Task: search 14 crystals that contain tin for a formation energy of -2.00 eV/atom within 0.10 eV/atom, running MACE-MPA-0 in MACE 0.3.16 for one candidate at a time. From earlier calculations, the candidates have the following values of volume per atom.

| candidate | structure | volume per atom (Å³) |
|---|---|---|
| CuAuSn4Pb4 | C2 | 27.35 |
| HfGe2Sn | R3m | 28.90 |
| SrCaHfSnO6 | Pmmm | 13.80 |
| Ge7SnC4 | Cm | 16.33 |
| MgSnCS | R3m | 20.85 |
| In2Ag4SnSb | Pmm2 | 22.48 |
| GeSnSb4Te8 | C2/m | 31.23 |
| Sn3TeSeS | P3m1 | 28.41 |
| TiSnPb2O6 | P2_1/c | 13.18 |
| Mg3ZnSn2O8 | Pm | 11.61 |
| CuSn3O4 | P4/mmm | 18.36 |
| Cu2AgSn | Cmcm | 16.13 |
| SiGeSn2O8 | I-4 | 10.41 |
| Ni3Cu3Sn2 | R3m | 13.62 |

For crystals that contain tin, earlier results show that those with a larger volume per atom mostly have a higher formation energy, so the choice follows volume per atom. We start with Mg3ZnSn2O8: -2.19 eV/atom. This is too low, so a crystal with a larger volume per atom comes next: TiSnPb2O6, with a volume per atom of 13.18 Å³. It gives -1.99 eV/atom. This is the crystal sought, found after two runs.